To find where the mean nearest-neighbour distance of SiO2 (P3_221) comes to 1.580 Å, within 0.001 Å, we vary the thickness of a film with (0001) faces and calculate each setting with SevenNet-l3i5+D3(BJ) in SevenNet 0.13.0. Only the settings 5.5, 9.1, 12.7 and 16.4 Å are available for calculation.

Starting at 16.4 Å, we get 1.608 Å. No setting lies past the first one, and that first run gives a value that is too high. The search therefore turns to the remaining side and tries 9.1 Å, which produces 1.596 Å. That step helped but fell short, and the next run goes further, to 5.5 Å, yielding 1.580 Å. That is within the tolerance, so the search stops here.